# Crystals of space group R3m: crystal with a given minimum direct gap

Of 10 crystals of space group R3m, one with a minimum direct gap of 0.83 eV, within 0.09 eV, is sought. Each candidate is calculated in turn with LDA in FLEUR. Before these calculations, the structures had been relaxed with PBEsol. Candidates and their known mean atomic mass:

| candidate | mean atomic mass (u) |
|---|---|
| MgHgTe2 | 120.02 |
| Y2ScGaN4 | 43.56 |
| YScGa2N4 | 41.17 |
| Al2SbAs | 62.66 |
| Zn4PbSe5 | 86.36 |
| MgCdSeS | 61.94 |
| ZrGe2SnO6 | 45.12 |
| BaTiO3 | 46.64 |
| Y2Sc2InN5 | 45.26 |
| Zn3CdSeS3 | 60.46 |

In earlier results for crystals of space group R3m, the minimum direct gap is mostly smaller where the mean atomic mass is higher. This is used to select among the candidates.

The first candidate is ZrGe2SnO6. Its minimum direct gap: 2.62 eV. Too high, so a crystal with a higher mean atomic mass is next: Zn4PbSe5, with mean atomic mass 86.36 u. It gives 1.04 eV. Too high. Next candidate, higher in mean atomic mass: MgHgTe2 (120.02 u), with 0.16 eV. After three runs, the search ends without a match. The results and the search rule place the required mean atomic mass between 86.36 u and 120.02 u, and none of the untried candidates falls in that range. The nearest value obtained is Zn4PbSe5's, 1.04 eV.